### Finding the biaxial strain in the (001) plane at which Bi2Sb2Te3Se3 (Pm) reaches a target density

For Bi2Sb2Te3Se3 (Pm), a density of 7.132 g/cm³ is wanted, within 0.005 g/cm³. The biaxial strain in the (001) plane that gives it is found from PBE+D3(BJ) calculations in VASP. Only the settings -1.5, -1, -0.5 and 0 % are available for runs.

The search is started at 0 %. The result is 7.066 g/cm³. The present value is too low. The side to search is set by a known relation: stretching a crystal usually lowers its density. Accordingly -1 % is used. It yields 7.129 g/cm³. With this, the tolerance is met after two runs. No further runs are made.